## Setting the volume per atom of SrHfO3 (cubic perovskite) by pressure

Which pressure gives SrHfO3 (cubic perovskite) a volume per atom of 13.91 Å³? A deviation of up to 0.03 Å³ is accepted. The volume per atom is calculated with PBEsol in the unnamed code. The choice of setting is limited to -2, -1, 0, 0.3, 0.7, 1.5, 3, 5, 7.5 and 10 GPa.

The first setting tried is 0 GPa. It yields 13.85 Å³. So far the result is too low. We know that pressure lowers the volume per atom. That points to −1 GPa, which gives 13.93 Å³. This meets the target, 13.91 Å³, within the tolerance. The search took two runs. By interpolation, the exact target of 13.91 Å³ lies at about −0.750 GPa.